We look for a crystal among 11 crystals of space group P3m1 whose maximum zone-centre phonon frequency without LO shift is 219.3 cm⁻¹, within 20.0 cm⁻¹. The maximum zone-centre phonon frequency without LO shift is calculated with SevenNet-l3i5, using SevenNet, for one candidate after the other.

The table below collects the bulk modulus of the candidates, taken from earlier calculations.

```
candidate    bulk modulus (GPa)
BaTiSe3                   48.18
AlCoCuIr                 188.60
HfTiTaN3                 271.41
AlInBiP                   43.60
TaSi7Ge4C4               116.00
Ti3Ta3Al2C4              183.94
TiTaN2                   217.69
Cd4TeSeS2                 45.18
AlCo2Ag2P                 88.03
MgZnTe2                   37.65
Cu9AuSn2                  87.31
```

Earlier results for crystals of space group P3m1 show that those with a higher bulk modulus mostly have a higher maximum zone-centre phonon frequency without LO shift. We use this to guide the choice of the next candidate. A first calculation for TiTaN2 gives 518.8 cm⁻¹. The value lies above the target. We therefore choose a crystal with a lower bulk modulus, namely Cu9AuSn2 (87.31 GPa), which gives 267.0 cm⁻¹. The linear estimate from the last two results is a bulk modulus of about 62.61 GPa. The closest remaining candidate is BaTiSe3, with 48.18 GPa, and it yields 257.6 cm⁻¹. Since the result is above the target, we look for a lower bulk modulus. MgZnTe2, at 37.65 GPa, gives 229.8 cm⁻¹. Since this is close enough to 219.3 cm⁻¹, we have found the crystal and stop here after four runs.